The task is to find which of 9 films that contain oxygen has an ionisation energy of 6.0 eV, within 0.1 eV. For this, the ionisation energy of one candidate after another is calculated with optB86b-vdW, using VASP. For the relaxation of the crystal structures, which was done before these calculations, PBEsol had been used.

For each candidate, the band gap has been calculated before. The values are as follows.

```
candidate      crystal structure                     film  band gap (eV)
SrO2(100)                      –   10 Å, O at the surface          2.197
Sr2SO3(100)                    –   10 Å, S at the surface          1.801
CuScO2(11-20)           P6_3/mmc                    8.0 Å          2.117
MgO(001)                       –  10 Å, Mg at the surface          3.485
Sr2SeO3(100)                   –  10 Å, Se at the surface          1.340
Ba2SO(11-20)                R-3m                    4.1 Å          2.014
Mg3Ge2O5(001)                  –  10 Å, Ge at the surface          1.808
ZrSiO4(101)               I4_1/a                   12.9 Å          3.539
NaAlO2(11-20)               R-3m                    5.7 Å          3.531
```

Among films that contain oxygen, a larger band gap has mostly been found together with a higher ionisation energy in earlier results. The search is guided by this rule. The calculation is first made for Sr2SeO3(100), giving 5.1 eV. A larger band gap should bring the value up, so SrO2(100) is chosen, with 2.197 eV. Its result is 4.2 eV. For SrO2(100), the result moved away from the target rather than towards it. It can be seen that band gap is not the only thing that matters. The search is therefore carried on. A larger band gap should bring the value up, so ZrSiO4(101) is chosen, with 3.539 eV. Its result is 6.0 eV. Since the result is close enough to the target, 6.0 eV, this crystal is taken as the answer.